### Finding the strain along [010] under uniaxial stress that gives In2Ag5Au (C222) a chosen volume per atom

At which strain along [010] under uniaxial stress does the volume per atom of In2Ag5Au (C222) reach 17.697 Å³, within 0.004 Å³? Calculations with PBEsol in Quantum ESPRESSO answer this. Calculations are available only at the following settings: -1.6, -0.8, 0, +0.8 and +1.6 %.

At 0 %, the first calculation gives 17.732 Å³. The value so far is too high. Since stretching a crystal usually gives it more volume, the next setting should lie on the side this indicates, so we try -1.6 %. It gives 17.689 Å³. One of the runs at -1.6 % and 0 % is above the target and the other below, so -0.8 %, between them, comes next. It gives 17.707 Å³. No available setting meets the target. The neighbouring settings -1.6 % and -0.8 % give results on either side of 17.697 Å³, yet both fall outside the tolerance. The nearest is -1.6 %, with 17.689 Å³, and linear interpolation between the two places the target at about -1.24 %.